Among 10 crystals of four elements, I am looking for one with a formation energy of -3.0316 eV/atom, within 0.1000 eV/atom. I calculate the formation energy one candidate at a time with r2SCAN in the unnamed plane-wave code.

Here are the known values of the volume per atom for the candidates, taken from earlier calculations.

| candidate | structure | volume per atom (Å³) |
|---|---|---|
| Ba2TaBiO6 | C2/m | 15.77 |
| ZrTiAl4O10 | Amm2 | 10.64 |
| Ba4CaZr5O15 | Cmmm | 14.67 |
| Hf2Co4Si3Ge | Amm2 | 13.33 |
| CsHgMoS4 | F-43m | 48.59 |
| YBi3Se2O4 | Amm2 | 18.33 |
| ZrSiGe4Sn2 | Cm | 25.18 |
| Th2SiGeO8 | I-4m2 | 13.94 |
| ZrHf2GeO8 | R3m | 10.41 |
| Cd2HgSeS2 | Cm | 26.70 |

For crystals of four elements, the formation energy is mostly higher where the volume per atom is larger, according to earlier results. This guided my choice.

The first candidate is YBi3Se2O4, with a formation energy of -1.6312 eV/atom.

Since the result is too high, I moved to ZrHf2GeO8, whose volume per atom is smaller at 10.41 Å³. The result is -3.0183 eV/atom.

This crystal is the one that matches the target of -3.0316 eV/atom, so the search is complete.